## Results of the minimum direct gap search over crystals that contain gallium

To find which of 11 crystals that contain gallium reaches a minimum direct gap of 1.16 eV (within 0.10 eV), I calculated candidates one after the other using LDA in SIESTA. All structures had been relaxed beforehand with HSE06.

The mean atomic mass was already known for every candidate, as listed below.

| candidate | mean atomic mass (u) |
|---|---|
| RbGaSbH (P3m1) | 69.49 |
| AlGaCu2Se4 (I-4) | 67.46 |
| GaAlAs2 (I-42d) | 61.64 |
| Li2AlGaSe4 (I-4) | 53.31 |
| Li3AlGa2O6 (Cm) | 23.60 |
| AgGaS2 (P3m1) | 60.43 |
| GaAgTe2 (I-42d) | 108.20 |
| Sc3Ga3WO12 (R3) | 37.89 |
| Ga2O3 (Pbcn) | 37.49 |
| GaCuS2 (I-42d) | 49.35 |
| TaGaO4 (P2/c) | 52.44 |

Earlier results for crystals that contain gallium show that those with a higher mean atomic mass mostly have a smaller minimum direct gap, so I used that to guide the choice. The first candidate was Li2AlGaSe4, and its minimum direct gap came out as 2.49 eV. To bring the value down, I chose AlGaCu2Se4, with a higher mean atomic mass of 67.46 u, and it gave 0.60 eV. A linear estimate from the last two results gives a mean atomic mass of about 63.27 u. The nearest candidate still left was GaAlAs2 (61.64 u), which gave 1.15 eV. That matches the target of 1.16 eV, so the search among the crystals ended here after three runs.